I ask at which pressure the lattice parameter c of Ba2CdGeO5 (Pmm2) reaches 4.34 Å, within 0.01 Å, and answer it with revPBE calculations in SIESTA. I can only run calculations at the following settings: 0, 3, 6 and 12 GPa.

At 0 GPa the result is 4.51 Å. Because pressure usually shortens the lattice parameters, a value that is too high tells me which side to search. I choose 3 GPa and obtain 4.42 Å.

A linear estimate from the last two runs puts the target near 5.7 GPa. I run at 6 GPa, the closest available setting, and get 4.35 Å. With this value inside the tolerance, the search is complete after three runs.